Among 13 crystals of two elements, I look for a Debye temperature of 313 K within 10 K. Each candidate is calculated in turn with MACE-MPA-0 in MACE 0.3.16.

Each candidate's mean atomic mass is known in advance, as listed in the following table.

```
candidate    structure  mean atomic mass (u)
NiRu2           P4/nmm                 86.94
VC           rock salt                 31.48
Si13Ge              Cm                 31.27
NbNi4             I4/m                 65.54
LaHg         CsCl type                169.75
Ti5Cu3          P4/mmm                 53.75
MgCd              Pmma                 68.36
CoNi3             C2/m                 58.75
Sn3N4            Fd-3m                 58.88
SiGe9              R3m                 68.18
MnW          CsCl type                119.39
ZrV               Cmmm                 71.08
SnC        zinc blende                 65.36
```

For crystals of two elements, earlier results indicate that the Debye temperature is mostly lower where the mean atomic mass is higher. This guides my choice. For the first candidate, NbNi4, the calculation gives 445 K. Since the value is too high, the next candidate should have a higher mean atomic mass. I take NiRu2 (86.94 u), which yields 517 K. NiRu2 does not follow the rule of thumb, indicating that factors other than the mean atomic mass also count. Since the value is too high, the next candidate should have a higher mean atomic mass. I take MnW (119.39 u), which yields 314 K. I therefore take this crystal as the one I was looking for, since its result meets the target within the tolerance. In total I made three runs.